Search for the strain along [001] under uniaxial stress at which KLaHf2O6 (I-42m) reaches a target density

At which strain along [001] under uniaxial stress does the density of KLaHf2O6 (I-42m) reach 7.56 g/cm³, within 0.01 g/cm³? Calculations with PBE in VASP answer this. Runs are possible only at the following settings: -1.5, 0, +1.5 and +3 %.

At 0 % the result is 7.59 g/cm³.

So far the result is too high, and because stretching a crystal usually lowers its density, the search moves to +1.5 %: 7.54 g/cm³. No setting meets the tolerance. The target of 7.56 g/cm³ lies between the results for the neighbouring settings 0 % and +1.5 %, but neither is close enough. The closer is +1.5 %, with 7.54 g/cm³. A straight line between the two reaches the target at about +0.9 %.